The aim is to find, among 14 crystals of two elements, one with a density of 6.24 g/cm³, within 0.20 g/cm³. We calculate the density for one candidate at a time with r2SCAN in the unnamed code. The candidates and their known values of mean atomic mass are listed below.

\begin{tabular}{lr}
\hline
candidate & mean atomic mass (u) \\
\hline
Al2Ru (Fddd) & 51.7 \\
Pb2O (Pn-3m) & 143.5 \\
NiBi (NiAs type) & 133.8 \\
B6As (R-3m) & 20.0 \\
BN (P3m1) & 12.4 \\
Ti3Al5 (P4/mmm) & 34.8 \\
CaO (P4mm) & 28.0 \\
Ru2Si (P6/mmm) & 76.7 \\
TiO3 (Cu3Au type) & 24.0 \\
TiCo (CsCl type) & 53.4 \\
GaAs (P6\_3/mmc) & 72.3 \\
InP (NiAs type) & 72.9 \\
TlGe2 (P6/mmm) & 116.5 \\
Ga3As (P6\_3/mmc) & 71.0 \\
\hline
\end{tabular}

The choice is guided by earlier results for crystals of two elements, where the density is mostly higher when the mean atomic mass is higher.

First up is TiCo. Its density comes out at 6.65 g/cm³. That is too high, so next comes a crystal with a lower mean atomic mass: Al2Ru, at 51.7 u. It gives 6.25 g/cm³. That matches the target of 6.24 g/cm³, so the search ends here.